Task: find the share of S replaced by Se at which the volume per atom of ZrS2 (CdI2 type) reached 23.742 Å³, within 0.200 Å³. Calculations were run with rVV10 in VASP 6.6.1. The runs were limited to 0, 16.7, 50, 83.3 and 100 %. No other settings were possible.

Started at 50 %. Result: 24.722 Å³. Since the value was too high and one run gave no direction, the next run was placed at 100 %. Result: 26.153 Å³.

The last two results, joined by a straight line, put the target near 16 %. The next run was at 16.7 %, the closest available, and gave 23.650 Å³. The result lay within the tolerance, so the search stopped there.